## Locating a wanted effective electron mass among crystals of four elements

Among 14 crystals of four elements, the aim is to find a crystal with an effective electron mass of 0.375 mₑ, within 0.020 mₑ. The calculations use PBE+D3 in CP2K 2026.2 and treat one candidate at a time.

Earlier calculations provide the minimum direct gap for every candidate, as listed in the table.

| candidate | structure | minimum direct gap (eV) |
|---|---|---|
| B3SbAsP | P3m1 | 1.5 |
| CaSn2PbO6 | I-42m | 1.6 |
| BaLi4Se2I2 | P4/mmm | 1.4 |
| Zn4SiSnO8 | F-43m | 1.3 |
| CaGaGeH | P3m1 | 0.8 |
| Zn3Bi2S2Cl8 | C2/m | 2.7 |
| KNaAgI3 | Pmm2 | 2.3 |
| AlBAsN | P-6m2 | 0.9 |
| Ba2SbPO6 | Fm-3m | 2.3 |
| Al4Sb2AsP | Pm | 0.8 |
| Al5B2As5P2 | R3m | 0.5 |
| AlGa2As2P | I-4m2 | 1.2 |
| Al3Ga4As6P | I-4m2 | 0.9 |
| LiAs2HO6 | R32 | 0.4 |

Earlier results for crystals of four elements show that those with a larger minimum direct gap mostly have a larger effective electron mass. This guides the choice of the next candidate. The first candidate is AlGa2As2P, and its effective electron mass comes out as 0.075 mₑ. This is below the target, and Ba2SbPO6 is chosen next for its larger minimum direct gap of 2.3 eV. It yields 0.364 mₑ. The search ends here, as this crystal is the one that was looked for.